The question here is at which biaxial strain in the (001) plane the volume per atom of H4SeCN2 (P-42_1m) reaches 14.471 Å³, within 0.050 Å³. We'll answer it with HSE06+D3 calculations in VASP. Keep in mind that the choices are 0, +1, +2 and +3 %. We can't do a run at any other setting.

We start at 0 % and get 13.879 Å³. We know that stretching a crystal usually gives it more volume. With the current value too low, the sensible next step is +2 %, and that gives 14.488 Å³. This result meets the target within the tolerance, and with two runs made, we're finished.